Our question concerns Ti2O3 (Pnma): for which thickness of a film with (001) faces is its surface energy equal to 1.674 J/m², within a tolerance of 0.002 J/m²? We answer it by calculation, using Quantum ESPRESSO 7.5 with PBE. Only the settings 4.1, 8.2, 12.3 and 16.4 Å are available for the calculations.

The first run, at 12.3 Å, gives 1.767 J/m².

Because the value is too high and one run gives no sense of direction, we make a second run, at 4.1 Å. This gives 1.673 J/m².

With this result the target is met within the tolerance. In total the search required two runs.